Selection of a crystal by mean nearest-neighbour distance from crystals of space group Pmn2_1

The search concerns 10 crystals of space group Pmn2_1, of which one with a mean nearest-neighbour distance of 2.456 Å (within 0.030 Å) is wanted. Each mean nearest-neighbour distance is calculated separately with PET-OMAD-S+D3(BJ) in UPET. For every candidate, the mean atomic mass is already available, as listed below.

```
candidate,mean atomic mass (u)
InAlSb2,96.33
W2TeS3,98.58
AlInP2,50.94
TaVO5,44.56
InAlN2,42.45
GaInAs2,83.60
WMoTe3S,115.77
SiGe2,57.78
Ag3PS4,60.35
W2SeS3,90.47
```

For crystals of space group Pmn2_1, a higher mean atomic mass has mostly been found together with a larger mean nearest-neighbour distance. The next candidate is chosen on this basis. As the first candidate, WMoTe3S is calculated, and its mean nearest-neighbour distance comes out as 2.598 Å. This is too high, so a crystal with a lower mean atomic mass is taken next: W2TeS3, with 98.58 u. It gives 2.440 Å. The crystal sought is thus found after two runs.